Which of these 13 crystals of three elements has a minimum direct gap of 4.936 eV, within 0.100 eV? The minimum direct gap is calculated with PBE0@PBE in GPAW 26.7.0, one candidate at a time. For the structures, we relied on a prior relaxation with PBE.

The mean atomic mass is already known for every candidate and is listed below.

| candidate | structure | mean atomic mass (u) |
|---|---|---|
| GaAlP2 | Pmc2_1 | 40 |
| TaAlO4 | Pbcn | 45 |
| GeSn3O8 | C2/m | 46 |
| GePbI4 | C2/m | 131 |
| Mg4PI5 | P-62m | 76 |
| RbHO | Cmcm | 34 |
| NbAlO4 | P-4m2 | 31 |
| Au2BrCl | I4_1md | 127 |
| Si2CN4 | Aea2 | 18 |
| Zr4SeS7 | R3m | 56 |
| AlInO3 | R32 | 38 |
| ZnSn2O5 | Cmcm | 48 |
| NbAsO5 | P4/nmm | 35 |

The choice is guided by earlier results for crystals of three elements, where the minimum direct gap is mostly smaller when the mean atomic mass is higher.

We start with ZnSn2O5, which gives 3.423 eV. The result is below the target, so the next candidate should have a lower mean atomic mass. Si2CN4, with 18 u, comes out at 6.546 eV. Going by a linear estimate through the last two results, the target needs a mean atomic mass of about 33 u. Next is RbHO, closest at 34 u, which gives 5.409 eV. A linear estimate from the last two results points to a mean atomic mass of about 41 u. The closest remaining candidate is GaAlP2, at 40 u, and it gives 3.013 eV. Since that is too low, we pick NbAsO5, whose mean atomic mass is lower at 35 u. Its result is 6.001 eV. The result is above the target, so the next candidate should have a higher mean atomic mass. AlInO3, with 38 u, comes out at 4.910 eV. That fits, so the search stops with this crystal.